The aim is to find the pressure for which MnZnAlCu (P4mm) has a lattice parameter c of 6.7531 Å, with a tolerance of 0.0200 Å. Each run is a calculation with PBE in Quantum ESPRESSO 7.5. Keep in mind that runs exist for 0, 4, 8 and 12 GPa only.

At 4 GPa, the first run gives 6.8409 Å. At this point the result is too high. It is known that pressure usually shortens the lattice parameters. The search therefore continues with 8 GPa, and the value becomes 6.7545 Å. This is within the tolerance, so the search stops here.